Which biaxial strain in the (001) plane gives GaAlN2 (Cm) a minimum direct gap of 3.57 eV, to within 0.01 eV? We find out by calculating with r2SCAN in VASP 6.6.1. The runs are limited to -2.4, -1.6, -0.8 and 0 %, and nothing in between.

Running first at 0 %, we get 3.48 eV.
Starting at an end of the range, we get a value that is too low. That leaves one direction to search in. −0.8 % comes next and gives 3.53 eV.
A straight line through the last two runs hits the target at about −1.44 %. The nearest setting we can use is −1.6 %, and it gives 3.58 eV.
That falls inside the tolerance around the target, and we are done after three runs.